On the biaxial strain in the (0001) plane required for a given volume per atom of MgZnO2 (R-3m)

The task is to find the biaxial strain in the (0001) plane at which the volume per atom of MgZnO2 (R-3m) reaches 10.16 Å³, within 0.03 Å³. This is answered by calculations with CHGNet 0.3.0 in the chgnet package. Runs are possible at -2.4, -1.2, 0, +1.2 and +2.4 %, and at no intermediate or other setting.

At 0 %, the first calculation yields 9.88 Å³. The current value is too low. It is known that stretching a crystal usually gives it more volume, so the search continues with +1.2 %, which yields 10.03 Å³. Taking the last two runs and assuming a straight line, the target is expected near +2.2 %. The nearest possible setting is +2.4 %, and it gives 10.16 Å³. This is within the tolerance, and the search ends here.